We look among 15 crystals of three elements for one whose band gap is 5.89 eV, to within 0.20 eV. Each candidate is calculated separately with DD-PBE0 in VASP. All structures were first relaxed with PBEsol. The calculations here then started from them.

The mean atomic mass is known for all candidates. Here it is:

| candidate | mean atomic mass (u) |
|---|---|
| MgVO3 (Cmcm) | 24.6 |
| MgCdS2 (R-3m) | 50.2 |
| KTlO (C2/m) | 86.5 |
| MgHgS2 (R-3m) | 72.3 |
| ZrSi3O8 (Cmmm) | 25.3 |
| Si3GeO8 (Cmmm) | 23.7 |
| AlBN2 (P3m1) | 16.5 |
| VZnO3 (Cmcm) | 32.9 |
| KNbO3 (R3m) | 36.0 |
| GaBN2 (P3m1) | 27.1 |
| MgZnS2 (R-3m) | 38.5 |
| LiNbO3 (R3c) | 29.6 |
| InBN2 (P3m1) | 38.4 |
| Si3SnO8 (Cmmm) | 27.6 |
| ScBN2 (P3m1) | 20.9 |

Earlier results for crystals of three elements show that those with a higher mean atomic mass mostly have a smaller band gap. That guides the choice here.

Starting with KNbO3, we get a band gap of 3.63 eV. Too low, so we go to a lower mean atomic mass: ScBN2 (20.9 u), which gives 2.92 eV. ScBN2 went the wrong way, against the rule of thumb. The mean atomic mass does not decide everything. We continue. Since that is too low, we pick a crystal with a lower mean atomic mass, namely AlBN2 at 16.5 u. It gives 5.82 eV. This crystal meets the condition, and the search ends here.